## The volume per atom of SiGeN2O (Cm) as a function of biaxial strain in the (100) plane: locating a target value

This protocol describes a search for the biaxial strain in the (100) plane at which the volume per atom of SiGeN2O (Cm) equals 12.53 Å³ within 0.03 Å³. All runs use PET-MAD-S 1.6 in UPET. No settings other than -2.25, -1.5, -0.75 and 0 % can be used for a run.

We start at 0 % and obtain 12.87 Å³. Known from physics: stretching a crystal usually gives it more volume. With the current value too high, the search moves to -0.75 % and obtains 12.70 Å³. Drawing a straight line through the last two results, we expect the target near -1.50 %. The closest setting we can use is -1.5 %. It gives 12.53 Å³. With this, the target of 12.53 Å³ is met within the tolerance, and the search stops.

The table that follows records each run in turn, in the order of execution.

| strain (%) | volume per atom (Å³) |
|---|---|
| 0 | 12.87 |
| -0.75 | 12.70 |
| -1.5 | 12.53 |